The band gap of crystals that contain arsenic and the choice of a crystal

Here the search runs over 12 crystals that contain arsenic. The aim is a band gap of 6.756 eV, within 0.100 eV, and each candidate is calculated separately with HSE06@PBE in GPAW 26.7.0. The structures used here are not relaxed with the present method but had been relaxed earlier with PBE. For every candidate the mean atomic mass is already known, and the table below lists it.

<table>
<tr><th>candidate</th><th>structure</th><th>mean atomic mass (u)</th></tr>
<tr><td>Bi3AsO7</td><td>P-1</td><td>74.0</td></tr>
<tr><td>RbCdGeAs2</td><td>P-1</td><td>84.1</td></tr>
<tr><td>In2HgAs2Br2</td><td>C2</td><td>105.7</td></tr>
<tr><td>Al2Ga2AsP3</td><td>Pmm2</td><td>45.2</td></tr>
<tr><td>AlGa3As2P2</td><td>Pm</td><td>56.0</td></tr>
<tr><td>Al3GaAs2P2</td><td>Pmm2</td><td>45.3</td></tr>
<tr><td>TlAg2AsO4</td><td>I-42m</td><td>69.9</td></tr>
<tr><td>Al4AsP3O16</td><td>I-4</td><td>22.2</td></tr>
<tr><td>Al3AsP2</td><td>Pmn2_1</td><td>36.3</td></tr>
<tr><td>Al5Sb4As</td><td>I-4</td><td>69.7</td></tr>
<tr><td>Ba3Zn3As2TeO14</td><td>P321</td><td>48.2</td></tr>
<tr><td>Ga2InAs2P</td><td>Imm2</td><td>72.5</td></tr>
</table>

Among crystals that contain arsenic, a higher mean atomic mass has mostly gone together with a smaller band gap in earlier results, and the search makes use of this.

Starting with Al3AsP2, we find a band gap of 1.994 eV. This is too low, so the next candidate should have a lower mean atomic mass: Al4AsP3O16, with a mean atomic mass of 22.2 u. It gives 6.764 eV. With this, the crystal that matches the target of 6.756 eV has been found.